Candidates: 14 crystals that contain aluminium. Wanted: an elastic constant C44 of 24.5 GPa, allowing 6.0 GPa. Each is calculated in turn with PET-OMAD-S in UPET. Formation energy for each candidate, from earlier calculations:

| candidate | structure | formation energy (eV/atom) |
|---|---|---|
| TiAlIrRu | F-43m | -0.96 |
| Sc4AlN5 | I4/m | -1.88 |
| Al7Ga | P4/mmm | 0.01 |
| AlCuIr | half-Heusler | 0.03 |
| AlInP2 | P-4m2 | -0.37 |
| Al3InAs2N2 | P-4m2 | -0.54 |
| ZrAl2Ru | F-43m | -0.48 |
| Al6GaBN8 | P-42m | -1.25 |
| Al2PN | R-3m | -0.56 |
| NbAl10W | R-3 | -0.20 |
| Al2TeS2 | I4_1md | -0.85 |
| AlTlSb2 | P-4m2 | 0.04 |
| MgAlAg2 | Heusler | -0.20 |
| Al2B6AsP7 | P3m1 | -0.22 |

In earlier results for crystals that contain aluminium, a lower elastic constant C44 was mostly found together with a higher formation energy. This steers the choice.

For Al6GaBN8, taken first, the calculated elastic constant C44 is 170.9 GPa.

Going to a higher formation energy because the value is too high: AlTlSb2, formation energy 0.04 eV/atom, result 25.8 GPa.

This crystal meets the target of 24.5 GPa. Search ended after two runs.